Find the biaxial strain in the (0001) plane for which the mean nearest-neighbour distance of In4Se3S (P3m1) is 2.620 Å, to within 0.002 Å. The mean nearest-neighbour distance comes from MACE-MPA-0+D3(BJ) calculations in MACE. The available settings are -2, -1, 0, +1 and +2 %. There are no runs at any other setting.

The first calculation, at 0 %, yields 2.629 Å. Current value: too high. The physics says that stretching a crystal usually moves its atoms apart, so the next setting is −2 %, and it yields 2.609 Å. A straight line through the last two runs reaches the target at about −0.9 %. The nearest available setting is −1 %, which gives 2.619 Å. That meets the target of 2.620 Å within the tolerance, which ends the search.